At which pressure does the mean nearest-neighbour distance of AlFePtRh (Pmmm) reach 2.6220 Å, within 0.0020 Å? Calculations with PET-OMat-S in UPET answer this. The available settings are 0, 1.5, 3 and 4.5 GPa, and no others can be run.

The first run, at 0 GPa, gives 2.6416 Å. The current result is too high, and pressure usually brings the atoms closer together. The search therefore continues with 1.5 GPa, which gives 2.6344 Å. Drawing a straight line through the last two results puts the target near 4.1 GPa. The next run is at 4.5 GPa, the nearest setting available, and gives 2.6192 Å. The target is enclosed by the runs at 1.5 GPa and 4.5 GPa. The next run, at 3 GPa, lies between them and gives 2.6270 Å. No available setting meets the target. The neighbouring settings 3 GPa and 4.5 GPa give results on either side of 2.6220 Å, but both miss the tolerance. Closest is 4.5 GPa, at 2.6192 Å. Linear interpolation puts the target at about 4.0 GPa.

All runs are collected here in the order they were carried out.

```
pressure (GPa)  mean nearest-neighbour distance (Å)
0                                            2.6416
1.5                                          2.6344
4.5                                          2.6192
3                                            2.6270
```